# Finding the biaxial strain in the (0001) plane that gives ZnBeS2 (P3m1) a set density

We calculate the density of ZnBeS2 (P3m1) with PET-MAD-S 1.6 in UPET at several values of the biaxial strain in the (0001) plane until it equals 3.24 g/cm³ within 0.02 g/cm³. The calculations can be run at -3, -1.5, 0, +1.5 and +3 % and at no other setting.

Start at -3 %, which gives 3.55 g/cm³.

The current value is too high. As stretching a crystal usually lowers its density, -1.5 % is the setting to try next. It gives 3.46 g/cm³.

The last two runs, joined by a straight line, point to about +2.2 %. At +1.5 %, the closest available, the result is 3.30 g/cm³.

Drawing a straight line through the last two results gives roughly +2.6 %. The closest setting, +3 %, yields 3.23 g/cm³.

The target of 3.24 g/cm³ is met within the tolerance, and the search stops here.